## Finding a wanted substitution energy among iron-doped crystals

Which of 9 iron-doped crystals has a substitution energy of 2.1 eV, within 0.1 eV? Each candidate is calculated in turn. The calculations use LDA in the unnamed code. Earlier calculations give the distance to the site's neighbours of each candidate. The table lists them.

| candidate | crystal structure | defect | mean distance to neighbours (Å) |
|---|---|---|---|
| CdPbTe2 | R-3m | Fe-doped, cell of 28 atoms | 2.7938 |
| CoNi3Si8 | P4/mmm | Fe-doped, cell of 48 atoms | 2.2717 |
| CuC2S2N2 | – | Fe-doped, sheet, cell of 35 atoms | 1.8102 |
| Ru3OsB8 | Amm2 | Fe-doped, cell of 36 atoms | 2.1101 |
| MnZnS2 | P4/mmm | Fe-doped, cell of 32 atoms | 2.4027 |
| NiPtSi2 | Pmn2_1 | Fe-doped, cell of 32 atoms | 2.5206 |
| Sr3CdIrO6 | R-3c | Fe-doped, cell of 44 atoms | 1.8916 |
| Co3Ni2Si10 | C2/m | Fe-doped, cell of 30 atoms | 2.2749 |
| Rh | fcc | Fe-doped, cell of 27 atoms | 2.6249 |

Earlier results cover iron-doped crystals. In them, a higher substitution energy usually accompanies a larger distance to the site's neighbours. That trend guides which candidate comes next.

The first candidate is Fe-doped CoNi3Si8. Its substitution energy comes out at -0.9 eV. The value falls short. A larger distance to the site's neighbours should help. Fe-doped CdPbTe2 has 2.7938 Å and gives 2.1 eV. This crystal is the one sought. The search ends.